For BaSrZr2O6 (R3m), we want the biaxial strain in the (0001) plane that gives a band gap of 3.11 eV within 0.01 eV. Calculations with PBEsol in VASP 6.6.1 settle this. Keep in mind that runs can be done only at 0, +0.75, +1.5 and +2.25 %.

The search begins with a run at 0 %, which gives 3.27 eV. Starting from an extreme setting gave a value that is too high. That leaves settings on one side only, and the next run, with +0.75 %, gives 3.22 eV. A straight line through the last two runs reaches the target at about +2.40 %. The nearest available setting is +2.25 %, which gives 2.99 eV. A linear estimate from the last two runs puts the target near +1.47 %. We run at +1.5 %, the closest setting available, and get 3.11 eV. This is within the tolerance, so the search ends here.